Target volume per atom of NiSi2 (fluorite): scan over pressure

At which pressure does the volume per atom of NiSi2 (fluorite) come to 12.24 Å³, within 0.06 Å³? Runs with PBE in VASP were made to find out. No runs were possible between or beyond the listed settings, which were 0, 4, 8, 12 and 16 GPa.

The run at 0 GPa came first and gave 13.44 Å³. With the value so far too high, the search moved to the side indicated by the physics, because pressure lowers the volume per atom. The run at 8 GPa gave 12.79 Å³. A straight line through the last two runs reached the target at about 14.8 GPa. The nearest setting available, 16 GPa, gave 12.28 Å³. This was close enough to 12.24 Å³, and the search was closed after three runs.